## Which of the crystals of two elements meets a target elastic constant C11

Which of 10 crystals of two elements has an elastic constant C11 of 116 GPa, within 20 GPa? The elastic constant C11 is calculated with PET-MAD-S 1.6 in UPET, one candidate at a time. For each candidate, the mean nearest-neighbour distance from earlier calculations is as follows:

| candidate | mean nearest-neighbour distance (Å) |
|---|---|
| CaCu2 (I4/mmm) | 2.63 |
| BaBr2 (fluorite) | 3.34 |
| SnSe (rock salt) | 3.01 |
| Li7Mg (Im-3m) | 3.02 |
| GaS (rock salt) | 2.60 |
| WO2 (rutile) | 1.96 |
| SnSe2 (Fd-3m) | 2.72 |
| MoO3 (ReO3 type) | 1.90 |
| LaCd (CsCl type) | 3.39 |
| WP (WC type) | 2.46 |

Within crystals of two elements, earlier results indicate that the elastic constant C11 is mostly lower where the mean nearest-neighbour distance is larger. This guides which candidate comes next. First calculated is WO2: 420 GPa. Since the result lies above the target, SnSe2 comes next, with a larger mean nearest-neighbour distance of 2.72 Å. Its value is 59 GPa. The last two results, joined by a straight line, place the target at a mean nearest-neighbour distance of about 2.60 Å. GaS, at 2.60 Å, is nearest and gives 129 GPa. That matches the target of 116 GPa, so this is the crystal sought. The search ends after three runs.